Target: a mean nearest-neighbour distance of 2.575 Å for MgSe (zinc blende), within 0.006 Å. The share of Se replaced by S is varied, and each run is calculated with SCAN in GPAW. Only the settings 0, 25, 50 and 100 % are accessible to the calculations.

The run at 25 % comes first and gives 2.508 Å.

The result falls short of the target, but one run cannot show the direction. A second run, at 0 %, yields 2.572 Å.

The result meets the target of 2.575 Å within tolerance, so the search stops here, after two runs.